At what biaxial strain in the (111) plane does the in-plane stress of Si (diamond) come to -1.9 GPa? A result within 0.4 GPa is accepted, and each run is made with spline MEAM in LAMMPS 22 Jul 2025. Only a limited set of settings is available for the calculations, namely -2, -1, +1 and +2 %.

At +1 %, the calculation yields 2.1 GPa. The next setting is fixed by the observation that more stretching needs more tensile stress. As the present value is too high, the run is made at -2 %. It gives -3.0 GPa. A straight-line estimate from the last two runs gives approximately -1.4 %. The nearest possible setting, -1 %, is taken, and a value of -1.7 GPa results. Since this lies within the tolerance, no further run is needed.